## Target volume per atom of Cu2SeSO8 (Amm2): determination of the required biaxial strain in the (001) plane

The biaxial strain in the (001) plane at which the volume per atom of Cu2SeSO8 (Amm2) reaches 11.56 Å³ within 0.03 Å³ is sought. It is determined by PET-OMat-S+D3(BJ) calculations with UPET. Results can be obtained at -3, -2, -1 and 0 % and at no intermediate or additional settings.

The first run, at 0 %, gives 11.65 Å³. It is known that stretching a crystal usually gives it more volume. With the current value too high, −2 % was therefore chosen next, and 11.35 Å³ was obtained.

The linear estimate based on the last two runs is −0.6 %. Taking the nearest available setting, −1 %, yields 11.49 Å³. No setting meets the target. The target of 11.56 Å³ lies between the results for the neighbouring settings −1 % and 0 %, but neither result is within the tolerance. The closest is −1 %, with 11.49 Å³. A straight-line interpolation between the two reaches the target at about −0.6 %.

For reference, the runs are tabulated below in the order of execution.

| strain (%) | volume per atom (Å³) |
|---|---|
| 0 | 11.65 |
| −2 | 11.35 |
| −1 | 11.49 |